## A target band gap: choosing among crystals of space group P6_3mc

To find which of 10 crystals of space group P6_3mc has a band gap of 7.068 eV, within 0.200 eV, we run G0W0@PBEsol calculations in VASP 6.6.1 on one candidate at a time. Before these calculations, the structures had been relaxed with a different method, PBEsol. This table lists the known mean atomic mass of each candidate.

```
candidate  mean atomic mass (u)
AlGa2N3                      35
HfSiC2                       58
BaPtO3                       76
BaNiO3                       49
MgS                          28
TiGeO4                       31
TiSiO4                       23
ZrSiC2                       36
GeC                          42
Al2GaN3                      28
```

Earlier results show a rule for crystals of space group P6_3mc: if the mean atomic mass is higher, the band gap is mostly smaller. The choice follows this rule.

1. The first candidate is BaPtO3, with a band gap of 3.603 eV.
2. Since the value is too low, the next candidate has a lower mean atomic mass: BaNiO3 with 49 u, giving 2.415 eV.
3. The rule of thumb fails for BaNiO3: its result moved away from the target. The mean atomic mass is not the whole story, so we go on. Since the value is too low, the next candidate has a lower mean atomic mass: MgS with 28 u, giving 5.009 eV.
4. Too low. We pick a crystal with a lower mean atomic mass, TiSiO4 (23 u), and get 7.165 eV.

This crystal meets the target within the tolerance, and the search ends after four runs.